Which of 11 crystals that contain tantalum has a bulk modulus of 304.12 GPa, within 6.00 GPa? We calculate the bulk modulus with PET-OMat-S in UPET, one candidate at a time.

Earlier calculations provide the formation energy of every candidate, as listed here.

```
candidate	structure	formation energy (eV/atom)
TiTaNb5N7	I4mm	-1.089
Ta2CoW	Heusler	-0.063
Ta4CN2	I-4m2	-0.863
TaGe2B	P3m1	0.347
TaNbRu2	P4mm	-0.254
Ta8Ni3Pt	I4/m	-0.282
TaMnB4	Pmmm	-0.440
HfTa3Al2C2	P3m1	-0.604
TiTaSi3Ge	C2	-0.452
TaAl2Ru3	P4/mmm	-0.656
TiTaWC3	C2/m	-0.506
```

When choosing among crystals that contain tantalum, it helps that a higher formation energy has mostly gone with a lower bulk modulus in earlier results for such crystals. We let this guide the search. We begin with TiTaSi3Ge, which gives 152.43 GPa. We are too low, which points to a crystal with a lower formation energy. With −0.863 eV/atom, Ta4CN2 fits, and it gives 305.44 GPa. With that, this crystal meets the target of 304.12 GPa, and no further candidates need checking.